# Biaxial strain in the (001) plane as a handle on the density of Zn2CdO3 (Cm)

At which biaxial strain in the (001) plane does the density of Zn2CdO3 (Cm) reach 5.636 g/cm³, to within 0.010 g/cm³? We answer this with PET-OMat-S calculations in UPET. Runs are possible only at the following settings: 0, +1.2, +2.4 and +3.6 %.

Our first run is at 0 %. It yields 5.822 g/cm³. Because stretching a crystal usually lowers its density, a value that is too high calls for +2.4 % next. This run gives 5.666 g/cm³. Still short of the target, so we move on to +3.6 %, which gives 5.593 g/cm³. The search stops without a setting that hits 5.636 g/cm³ within the tolerance. The results for the neighbouring settings +2.4 % and +3.6 % bracket the target, and +2.4 % is the closer of the two, at 5.666 g/cm³. A linear estimate places the target at roughly +2.9 %.

The following table gives each of these runs in turn, from first to last.

```
strain (%)  density (g/cm³)
0                     5.822
2.4                   5.666
3.6                   5.593
```